We search 10 single layers for an ionisation energy of 5.036 eV, within 0.020 eV, running PBE+D3(BJ) in VASP 6.6.1 for one candidate at a time. Before these calculations, the structures were relaxed with PBE.

For each candidate, the band gap from earlier calculations is listed here.

| candidate | band gap (eV) |
|---|---|
| InAgI2 | 2.10 |
| Sb2S3 | 1.21 |
| Al2SeS | 2.02 |
| In4Te2SeS | 1.25 |
| Bi2Se2O | 1.03 |
| GaIn3Te2SeS | 1.26 |
| Ga2In2Te2SeS | 1.22 |
| Bi2S2O | 1.01 |
| Si3AsP2 | 1.73 |
| Bi2Te2O | 0.52 |

Among single layers, a larger band gap has mostly gone with a higher ionisation energy in earlier results, and this guides which candidate we try.

First up is Bi2S2O, which gives 5.173 eV.

The last value is too high. A smaller band gap points to Bi2Te2O, at 0.52 eV, which gives 5.045 eV.

This is the crystal we were looking for, so the search ends here.